**Matching a prescribed effective hole mass within a set of crystals of space group Cm that contain nitrogen**

To find which of 8 crystals of space group Cm that contain nitrogen reaches an effective hole mass of 0.45 mₑ within 0.05 mₑ, the candidates are calculated one by one with LDA in SIESTA 5.4.2. Earlier calculations give the minimum direct gap of each candidate, as listed below.

```
candidate,minimum direct gap (eV)
YAl2GaN4,2.88
Y3Sc2In3N8,1.09
GaAlN2,3.24
GaInN2,0.61
ScAl2GaN4,3.52
Y3Sc2Al3N8,1.29
Ta2PdBr3N3,0.81
YGaN2,1.45
```

Within crystals of space group Cm that contain nitrogen, earlier results show that the effective hole mass is mostly larger where the minimum direct gap is larger. This tendency guides the selection.

For Y3Sc2Al3N8, the first candidate, the effective hole mass comes out as 0.70 mₑ. To bring the value down, the next candidate is Ta2PdBr3N3, whose minimum direct gap is smaller at 0.81 eV. The result is 0.59 mₑ. With the value too high, GaInN2 follows, having a smaller minimum direct gap of 0.61 eV. It gives 0.23 mₑ. Taken together, the three runs narrow the expected minimum direct gap of the wanted crystal to the range between 0.61 eV and 0.81 eV, with 0.45 mₑ as the aim. None of the candidates not yet tried lies in that range, so the search stops here. The closest value obtained was 0.59 mₑ, for Ta2PdBr3N3.